For 11 crystals that contain gallium, the task is to find one whose minimum direct gap equals 3.510 eV within 0.070 eV, by calculating the minimum direct gap of single candidates in GPAW with PBE0@PBE. Prior to these calculations, the structures had been relaxed using rev-vdW-DF2. The mean atomic mass of each candidate is already known and is listed below.

| candidate | mean atomic mass (u) |
|---|---|
| GaInAsCl (R3m) | 74 |
| Ga2AsBr (R3m) | 74 |
| GaS (P6_3/mmc) | 51 |
| Ga2PI (R3m) | 74 |
| GaTe (P6_3/mmc) | 99 |
| Al3GaB2N6 (Cm) | 21 |
| Ga2PBr (R3m) | 63 |
| GaN (P6_3/mmc) | 42 |
| Ga2BiBr (R3m) | 107 |
| GaSe (P6_3/mmc) | 74 |
| Ga2Cd2O5 (P-3m1) | 49 |

For crystals that contain gallium, earlier results indicate that the minimum direct gap is mostly smaller where the mean atomic mass is higher. The candidates are chosen on this basis.

The search begins with GaSe, giving 2.256 eV.

Being below the target, the result points to a lower mean atomic mass. For GaN (mean atomic mass 42 u), the calculation gave 3.548 eV.

With this result inside the tolerance, the search among the crystals was concluded after two runs.